Which of 9 crystals of space group I4/mmm has a transverse speed of sound of 1.713 km/s, within 0.100 km/s? The transverse speed of sound is calculated with PBEsol in VASP 6.6.1, one candidate at a time. For every candidate the mean atomic mass is known in advance. It is given in the table below.

```
candidate  mean atomic mass (u)
ZrHf2C3                   80.71
Al2Cu                     39.17
CaNi2Si2                  42.73
Au3Sn                    177.41
ZrNi2Si2                  52.96
PtBi2                    204.35
TiNb2N3                   45.95
CuAuSn                   126.41
BePd2                     73.95
```

Among crystals of space group I4/mmm, a higher mean atomic mass has mostly gone with a lower transverse speed of sound in earlier results. The search uses this to pick candidates.

The search begins with Au3Sn, whose transverse speed of sound is 0.742 km/s. The value falls short, so the next choice is ZrHf2C3, with a lower mean atomic mass of 80.71 u. It comes out at 4.126 km/s. Too high, so a higher mean atomic mass is wanted next. CuAuSn, with 126.41 u, gives 1.701 km/s. Since this lies within the tolerance, the search ends with this crystal.